# Finding the biaxial strain in its plane that gives MgSnO2 (single layer) the mean nearest-neighbour distance we want

At what biaxial strain in its plane does the mean nearest-neighbour distance of MgSnO2 (single layer) reach 2.0058 Å, to within 0.0007 Å? In this example we answer that question with PET-MAD-S 1.6 calculations in UPET 0.3.1. We are limited to a fixed set of settings here, namely -2, -1, 0, +1 and +2 %, so no other values can be chosen.

We begin at 0 %, which gives 1.9975 Å. Too low, then. One run alone does not show the direction, so we also run at +2 %, which gives 1.9923 Å. A linear estimate from the last two runs points to about -3.2 %. The nearest setting we can use is -2 %, and it gives 2.0054 Å. At -2 % the result is 2.0054 Å, which meets the target of 2.0058 Å. It took three runs.